Finding the strain along [001] under uniaxial stress that gives FeS2 (Pnnm) a target volume per atom

The question is at which strain along [001] under uniaxial stress the volume per atom of FeS2 (Pnnm) reaches 13.075 Å³, within 0.020 Å³. I answered it with LDA calculations in SIESTA. The settings available are -1.5, 0, +1.5 and +3 %. No other values can be run.

I started at 0 %, which gives 12.870 Å³. At this point the result is too low. The physics helps here: stretching a crystal usually gives it more volume. So +1.5 % is the sensible next step, and it returns 12.973 Å³. The linear estimate through the last two runs is about +3.0 %. Running the nearest setting, +3 %, gives 13.079 Å³. The result is within the tolerance around the target, which ends the search after three runs.